## Determination of the share of Ge replaced by Si that yields a prescribed volume per atom in Ge2N2O (Cmc2_1)

Calculations with SevenNet-0 in SevenNet 0.13.0 are used to find the share of Ge replaced by Si for which Ge2N2O (Cmc2_1) attains a volume per atom of 13.0 Å³, to within 0.1 Å³. The settings considered here are restricted to 0, 25, 50, 75 and 100 %.

A first calculation at 0 % gives 14.3 Å³. The first calculation used the setting at one end of the range and gave a value above the target. The search was accordingly restricted to the remaining side, where 50 % yielded 13.2 Å³. The change was in the correct direction but insufficient. A run further on, at 75 %, yields 12.6 Å³. The target of 13.0 Å³ lies between the results for the neighbouring settings 50 % and 75 %, but neither result falls within the tolerance. The closest is 50 %, with 13.2 Å³. Linear interpolation between the two results places the target at about 58 %.